Task: find the share of Si replaced by Ge that gives Si3Sn (P3m1) a lattice parameter a of 4.01 Å, within 0.01 Å. The answer comes from PET-OMAD-S calculations done in UPET. The search is limited to the settings 0, 33.3, 66.7 and 100 %, since runs are possible there and nowhere else.

At 66.7 %, the first value is 4.09 Å.

This is above the target, and one run cannot tell which way to move. A second run at 0 % gives 4.01 Å. That lies within the tolerance around the target of 4.01 Å. The search stops here.